A target formation energy among crystals of space group P1 that contain tellurium

Among 11 crystals of space group P1 that contain tellurium, the search looks for one with a formation energy of -0.6449 eV/atom, within 0.0200 eV/atom. Each candidate is calculated separately with r2SCAN in VASP 6.6.1. Each candidate's mean atomic mass is available in advance and appears in the table below.

| candidate | mean atomic mass (u) |
|---|---|
| CdPb3Te2SeS | 137.53 |
| Mg2ZnCd2HgTe6 | 108.75 |
| Hf2Sn2TeSe4S3 | 94.51 |
| ZrSnTeS3 | 72.29 |
| Al3GaTe2Se2S2 | 62.79 |
| Zn4Hg5Te6S3 | 118.12 |
| Cd5Hg3Te6SeS | 127.53 |
| Ga2TeSe2 | 85.00 |
| ZnCd2Hg3Te6 | 138.13 |
| Hf2Sn2Te3Se4S | 110.43 |
| Al4Cu4Te3SeS4 | 59.51 |

The choice of candidate follows a trend from earlier results for crystals of space group P1 that contain tellurium: where the mean atomic mass is higher, the formation energy is mostly higher as well.

The first run, for ZnCd2Hg3Te6, yields a formation energy of -0.3680 eV/atom. The result is too high, so the next candidate has a lower mean atomic mass: Hf2Sn2TeSe4S3, with 94.51 u. It gives -0.7738 eV/atom. A straight line through the last two results puts the target at a mean atomic mass of about 108.37 u. Of the remaining candidates, Mg2ZnCd2HgTe6 comes nearest, at 108.75 u, and gives -0.6580 eV/atom. This crystal is the one that was looked for, and the search ends after three runs.